## Screening crystals of three elements by formation energy

Goal: among 12 crystals of three elements, one with a formation energy of -0.2936 eV/atom, within 0.0500 eV/atom. The formation energy is calculated per candidate with PBEsol in the unnamed code. The table below lists the mean nearest-neighbour distance of each candidate from earlier calculations.

```
candidate         mean nearest-neighbour distance (Å)
HgCdTe2 (I-42d)                                 2.813
Pt4GeS5 (R-3m)                                  2.489
Ta5V5N12 (P321)                                 2.050
Si9Ge2Sn (P31m)                                 2.384
Al4CuRh (I422)                                  2.537
LiZnPt6 (P4/mmm)                                2.716
ThNi2H2 (P6/mmm)                                1.888
MnCdBi2 (P4/nmm)                                2.973
SnCO4 (C2/m)                                    1.516
GeSeS (P4/mbm)                                  2.445
Ta5Nb3C8 (R-3m)                                 2.216
TiMoSi4 (Amm2)                                  2.489
```

Within crystals of three elements, earlier results show that the formation energy is mostly higher when the mean nearest-neighbour distance is larger. Candidates are chosen with this in mind.

The search begins with LiZnPt6, which gives -0.3513 eV/atom. Since the value is below the target, the next choice is HgCdTe2, whose mean nearest-neighbour distance is larger at 2.813 Å. The result is -0.2616 eV/atom. The result matches the target of -0.2936 eV/atom, so this is the crystal sought. The search ends after two runs.